**Which strain along [010] under uniaxial stress gives Ni6Si5Ge (Pmm2) the wanted transverse strain?**

For Ni6Si5Ge (Pmm2), the task is to find the strain along [010] under uniaxial stress at which the transverse strain comes to -0.268 %, give or take 0.050 %. The runs were done with PBE in VASP. One thing to be aware of is that the setting cannot be varied freely. Runs are possible at -1, -0.5, +0.5 and +1 % and at no other values.

The first run, at -1 %, gives 0.528 %. The current result is too high, and a crystal that is stretched in one direction usually shrinks across it. Putting those two together, the next setting to try was -0.5 %. It gave 0.272 %. Drawing a straight line through the last two results puts the target at roughly +0.55 %. The closest setting I could use is +0.5 %, and it gives -0.258 %. This result is within the tolerance, which ends the search.